Below, the strain along [001] under uniaxial stress is varied for SiGeO4 (Cmmm) until its band gap lies within 0.020 eV of 3.057 eV. The calculations were done in Quantum ESPRESSO with PBEsol. Results can be looked up for the settings -2, -1, 0, +1 and +2 %, but not for any intermediate setting.

The search begins with a run at +1 %. The result is 2.955 eV. That is too low, and one run alone does not show which way to go, so a second run is made at +2 %. It gives 2.852 eV. A linear estimate from the last two runs puts the target near 0.0 %. We use the closest available setting, 0 %, and get 3.059 eV. The target is reached at 0 %, where the value is 3.059 eV. That took three runs altogether.